There are 10 crystals that contain sodium to choose from. We look for one with a volume per atom of 18.8 Å³, within 0.8 Å³. The volume per atom is calculated with SevenNet-l3i5 in SevenNet 0.13.0, one candidate at a time. The table below lists the candidates with their known mean atomic mass.

| candidate | structure | mean atomic mass (u) |
|---|---|---|
| NaLiGa2Te4 | I-4 | 84.97 |
| Na4MgCdCl8 | P2/m | 36.59 |
| Na2SnPbO4 | P-6m2 | 54.49 |
| NaAuC2N2 | R-3 | 45.33 |
| Cs2NaBiF6 | Fm-3m | 61.18 |
| NaHf2BiO6 | Fm-3m | 68.49 |
| Na2GaCoO4 | C2/m | 29.83 |
| Na2TaNbO6 | Pmm2 | 41.58 |
| Na4InBH8Cl2O8 | P-4m2 | 17.69 |
| Na3CaYSe4 | P-43m | 57.09 |

Among crystals that contain sodium, a higher mean atomic mass mostly goes with a larger volume per atom. This is known from earlier results. It guides the choice of candidates.

We begin with Na2TaNbO6, which gives 12.9 Å³. The last result is too low. We therefore try Na3CaYSe4, whose mean atomic mass of 57.09 u is higher. This gives 31.5 Å³. By a straight line through the last two results, we need a mean atomic mass of about 46.50 u. NaAuC2N2 has 45.33 u, the nearest value left. Its result is 18.3 Å³. The tolerance is met. We have found the crystal we were looking for.